# Which strain along [100] under uniaxial stress gives Mg2Zn2Si4P3N5 (P1) the wanted minimum direct gap

r2SCAN calculations in the unnamed code are used to find at which strain along [100] under uniaxial stress the minimum direct gap of Mg2Zn2Si4P3N5 (P1) equals 2.32 eV, within 0.01 eV. PBE was used beforehand to relax the crystal structures. Calculations can be carried out only at the following settings: -2, -1, 0, +1 and +2 %.

The search starts at 0 %, which gives 2.26 eV. Too low so far. With only one run the direction is unknown, so +1 % is tried next and gives 2.29 eV. Using a straight line through the last two runs, the estimate is about +2.0 %. The nearest setting, +2 %, yields 2.32 eV. This meets the target of 2.32 eV within the tolerance, and no further runs are needed after three runs.

Listed in the following table are all runs, in the order they were made.

| strain (%) | minimum direct gap (eV) |
|---|---|
| 0 | 2.26 |
| 1 | 2.29 |
| 2 | 2.32 |